Target: effective hole mass of 1.14 mₑ ± 0.02 mₑ among 11 crystals of space group I-42m that contain oxygen. Candidates are calculated one by one with PBE in CP2K. Structures were relaxed beforehand with r2SCAN. From earlier calculations, the minimum direct gap of each candidate is known:

```
candidate  minimum direct gap (eV)
LuScIn2O6                    1.736
SrAl2SnO6                    1.063
CaZr2PbO6                    3.369
LaLuAl2O6                    3.779
NaLaHf2O6                    4.119
SrZrAl2O6                    2.873
NaLaZr2O6                    3.728
Hf3TiO8                      3.547
BaZr2PbO6                    3.486
ZrHf2SnO8                    4.048
LuScAl2O6                    3.009
```

The choice of candidates follows a trend seen earlier for crystals of space group I-42m that contain oxygen. Those with a larger minimum direct gap mostly have a larger effective hole mass.

NaLaHf2O6 is calculated first and gives 1.25 mₑ. To bring the value down, NaLaZr2O6 is chosen for its smaller minimum direct gap (3.728 eV). Result: 1.23 mₑ. A linear estimate puts the target at a minimum direct gap of about 1.969 eV. LuScIn2O6 comes nearest with 1.736 eV and yields 0.78 mₑ. From the last two results on a straight line, the target lies at about 3.330 eV in minimum direct gap. The run on CaZr2PbO6 (3.369 eV) gives 1.19 mₑ. Linear estimate: target near minimum direct gap 3.170 eV. LuScAl2O6, at 3.009 eV, is closest among those left and gives 1.14 mₑ. This crystal matches the target within the tolerance, which ends the search after five runs.